The task is to find which of 9 crystals of space group Amm2 has a minimum optical phonon frequency of 69.6 cm⁻¹, within 3.0 cm⁻¹. The minimum optical phonon frequency is calculated one candidate at a time with SevenNet-l3i5 in SevenNet 0.13.0. Earlier calculations give the bulk modulus for every candidate, listed here:

| candidate | bulk modulus (GPa) |
|---|---|
| TaSbO5 | 177.52 |
| Ni3Pd2RuSi3 | 199.84 |
| NiPd5Ge3 | 151.94 |
| Ru3OsB8 | 257.58 |
| Al4SbAs3 | 60.02 |
| Al2Cu5Ag | 120.32 |
| Sr2ScTaO6 | 131.10 |
| CoNiB2 | 286.17 |
| Mn2Fe2Ni11Pd | 165.60 |

A helpful pattern from earlier work on crystals of space group Amm2 is that those with a higher bulk modulus mostly have a higher minimum optical phonon frequency. We can use that to decide which candidate to try.

For the first run I took Al4SbAs3, and the result is 64.9 cm⁻¹. The value is too low. Going to a higher bulk modulus leads to Al2Cu5Ag at 120.32 GPa, which gives 67.6 cm⁻¹. That is close enough to 69.6 cm⁻¹, so the search stops with this crystal.